This section describes a search for the strain along [010] under uniaxial stress that brings the band gap of ScB7N8 (Cm) to 1.281 eV, within 0.020 eV. All runs use PBE+D3(BJ) in VASP. The set of admissible settings is restricted to 0, +1, +2 and +3 %.

An initial calculation at 0 % yields 1.066 eV.

With the first run placed at the limit of the range and its value below the target, the choice of direction is fixed. The workflow proceeds to +1 %, for which the result is 1.287 eV.

This result is within the tolerance, and the search ends after two runs.

Interpolation between the calculated points places the exact value of 1.281 eV at approximately +0.97 %.